Effective hole mass of ZrHfSi2O8 (I-4m2) as a function of strain along [100] under uniaxial stress: locating a target value

Using Quantum ESPRESSO 7.5 with PBEsol, a series of runs is made to locate the strain along [100] under uniaxial stress at which the effective hole mass of ZrHfSi2O8 (I-4m2) matches 2.114 mₑ to within 0.010 mₑ. The set of permitted settings is limited to -2.4, -1.6, -0.8 and 0 %, and any run must use one of these.

Starting at 0 % yields 2.340 mₑ. The first run was made at one end of the range of settings, and its value came out too high. Only settings on one side of it therefore remain, so −0.8 % was run next, giving 2.253 mₑ. Fitting a straight line to the last two results puts the target at roughly −2.08 %. The closest setting that can be used is −2.4 %, and it gives 2.111 mₑ. That lies within tolerance of the target of 2.114 mₑ, and the search stops after three runs.